Calculations with LDA, carried out in SIESTA for one candidate after another, are used to find which of 10 crystals of space group I4/mmm has a maximum zone-centre phonon frequency without LO shift of 651 cm⁻¹ within 10 cm⁻¹.

The table that follows lists the mean nearest-neighbour distance of each candidate, taken from earlier calculations.

```
candidate  mean nearest-neighbour distance (Å)
LiAu8                                     2.80
SrAl4                                     2.75
Ba2ZrS4                                   2.64
WP2                                       2.59
Ba2ZnN2                                   2.13
MoSi2                                     2.58
Cd3Br4F2                                  2.39
TiAl3                                     2.67
MgSe2                                     2.69
MgN2                                      1.57
```

In the search that follows, one guide is the trend seen earlier for crystals of space group I4/mmm: where the mean nearest-neighbour distance is larger, the maximum zone-centre phonon frequency without LO shift is mostly lower.

1. The search starts with WP2. Its maximum zone-centre phonon frequency without LO shift is 342 cm⁻¹.
2. Being too low, the value points to a smaller mean nearest-neighbour distance. Accordingly, Cd3Br4F2 (2.39 Å) is calculated next, giving 546 cm⁻¹.
3. Below the target as it is, this result calls for a crystal with a smaller mean nearest-neighbour distance. The choice falls on Ba2ZnN2, with 2.13 Å, which gives 655 cm⁻¹.

This crystal is the one sought, and the search ends after three runs.